I want to find the biaxial strain in the (001) plane at which the density of YSc2InN4 (I-4m2) reaches 5.83 g/cm³, within 0.01 g/cm³, using r2SCAN calculations in the unnamed plane-wave code. I can only run the calculations at -0.75, 0, +0.75 and +1.5 %.

I started at 0 % and got 5.78 g/cm³. The current value is too low, and stretching a crystal usually lowers its density. That points me to -0.75 %, which came out at 5.83 g/cm³. This is within tolerance, so the search ends after two runs.